Selecting from crystals of space group I-42m by volume per atom

Of 11 crystals of space group I-42m, which reaches a volume per atom of 29.5 Å³ (tolerance 0.5 Å³)? Each candidate is calculated in turn with MACE-MPA-0 in MACE 0.3.16. Each candidate's mean atomic mass is already available:

| candidate | mean atomic mass (u) |
|---|---|
| HfTa3Se8 | 112.8 |
| Cu2HgGeS4 | 66.1 |
| YTlSn2O6 | 62.7 |
| ScAl2BiO6 | 40.4 |
| LaAl2BiO6 | 49.8 |
| ZnBeSi2As4 | 53.8 |
| BaCaRu2O6 | 47.6 |
| Cu3AsSe4 | 72.7 |
| GaInTl2Se4 | 113.6 |
| CsLaSn2O6 | 60.5 |
| YAl2BiO6 | 44.8 |

The choice of candidate relies on earlier results for crystals of space group I-42m, in which a higher mean atomic mass mostly came with a larger volume per atom.

Starting with ZnBeSi2As4, the volume per atom comes out as 20.8 Å³.

Being below the target, this result points to a crystal with a higher mean atomic mass. Cu2HgGeS4, whose mean atomic mass is 66.1 u, gives 20.5 Å³.

The value for Cu2HgGeS4 went the wrong way. The mean atomic mass is evidently not the only factor. A higher mean atomic mass should raise the result. Candidate HfTa3Se8 (112.8 u) gives 22.3 Å³.

Since the value is below the target, GaInTl2Se4 follows, with its higher mean atomic mass of 113.6 u. It gives 29.2 Å³.

This crystal meets the target within tolerance, found after four runs. End of search.